Finding the biaxial strain in the (0001) plane that gives Al2S3 (R-3c) a desired volume per atom

We want to find the biaxial strain in the (0001) plane at which Al2S3 (R-3c) has a volume per atom of 17.774 Å³, to within 0.040 Å³, using PBE calculations in VASP. Calculations are available only at the following settings: 0, +1, +2 and +3 %.

A first calculation at +2 % yields 18.023 Å³.

The value so far is too high. Since stretching a crystal usually gives it more volume, the next setting to try is +1 %, which gives 17.771 Å³.

Since this agrees with 17.774 Å³ within the tolerance, the search is complete after two runs.

Interpolated between the runs, the setting for exactly 17.774 Å³ is about +1.01 %.